The question here is at which biaxial strain in the (001) plane the strain normal to the plane of LaIrSi3 (I4mm) comes to -0.814 %, to within 0.200 %. Calculations with PBEsol in VASP are used to find it. Keep in mind that runs are possible at -2, -1, +1 and +2 % and at no other settings.

We begin at -2 %, which gives 1.557 %.

The result is too high. Physics helps with the next choice here: a crystal that is stretched in a plane usually gets thinner across it. Following this, we move to +1 %, which gives -0.769 %. That lies close enough to the target of -0.814 %, and the search is complete after two runs.